The aim was to find the biaxial strain in the (10-10) plane that brings the in-plane stress of Li2MgPb (P6_3/mmc) to 1.28 GPa, within 0.10 GPa. The calculations used PBEsol in VASP. Runs can be performed at -2.4, -1.2, +1.2 and +2.4 %, and at no other setting.

A first calculation at −2.4 % yielded −1.61 GPa. So far the result is too low. It is known that more stretching needs more tensile stress. The search therefore moves to −1.2 %. There the value is −0.77 GPa. The last two runs define a straight line that meets the target at roughly +1.7 %. The nearest setting we could use was +1.2 %, and it gave 0.70 GPa. From the last two runs, a linear estimate puts the target at about +2.1 %. The run at the nearest setting, +2.4 %, yielded 1.34 GPa. This lies within the tolerance of the target value. No further runs are needed.